## Pressure as a control on the mean nearest-neighbour distance of Ti3NbSi2Ge2 (Pmmm)

At which pressure does the mean nearest-neighbour distance of Ti3NbSi2Ge2 (Pmmm) come to 2.569 Å, within 0.002 Å? Calculations with PBEsol in GPAW 26.7.0 are used to answer this. The available settings were limited to 0, 4, 8 and 16 GPa.

The search begins at 0 GPa, with a result of 2.596 Å.

So far the result is too high, and because pressure usually brings the atoms closer together, the search moves to 4 GPa. There the calculation gives 2.582 Å.

Drawing a straight line through the last two results puts the target at about 7.7 GPa. Of the available settings, 8 GPa is nearest, and it gives 2.569 Å.

That result lies close enough to 2.569 Å, so no further run is needed.